Task: find which of 9 crystals that contain titanium has a Debye temperature of 801 K, within 20 K. The Debye temperature is calculated for one candidate at a time with r2SCAN in the unnamed code.

The candidates and their volumes per atom, as obtained in earlier calculations, are listed here.

```
candidate,structure,volume per atom (Å³)
TiNbMoC2,R3m,12.16
Ti3Au,Cu3Au type,16.65
YTiGa,P4/nmm,21.67
TiWN,P3m1,12.09
Ti4CN3,P4/mmm,9.63
Hf2TiC3,P-3m1,11.73
Ti2Pt2SiGe,P-4m2,17.18
TiO2,rutile,10.40
TiAlRhRu,P4mm,13.91
```

In earlier results for crystals that contain titanium, volumes per atom and Debye temperatures mostly moved in opposite directions: a larger volume per atom, a lower Debye temperature. This trend guides the selection here.

Run 1: Ti4CN3, 970 K. The value exceeds the target. Next is TiNbMoC2, which has a larger volume per atom (12.16 Å³). Result: 637 K. A straight line through the last two results puts the target at a volume per atom of about 10.91 Å³. Of the remaining candidates, TiO2 (10.40 Å³) is nearest. It gives 807 K. This is the crystal that was looked for, and the search ends.